Screening of single layers for a specified effective hole mass

We sought to identify which of 11 single layers has an effective hole mass of 3.45 mₑ, to within 0.08 mₑ, by calculating the effective hole mass of one candidate at a time with LDA in GPAW. All calculations were carried out on structures relaxed beforehand with r2SCAN.

Values of band gap for each candidate, taken from earlier calculations, are listed below.

```
candidate      band gap (eV)
ZrHfSn2S8                1.2
Mo2TeS3                  1.4
ZrHfSn2Se8               0.5
MoTeSe                   1.1
VReTe4                   0.6
GeSn2Se3S3               0.7
WMoSe2S2                 1.6
HfSn2Se3S3               0.3
VReS4                    1.0
AlGa3In4Se2S6            1.8
VReSe4                   1.0
```

In previous work on single layers, crystals with a larger band gap were found for the most part to have a larger effective hole mass. This observation informed the order in which candidates were examined.

We began with GeSn2Se3S3, for which the effective hole mass was calculated to be 0.47 mₑ. The result lies below the target. The next candidate, AlGa3In4Se2S6, has a larger band gap (1.8 eV) and gave 3.46 mₑ. The calculation for AlGa3In4Se2S6 gave 3.46 mₑ, which satisfies the target of 3.45 mₑ. In total, two runs were required.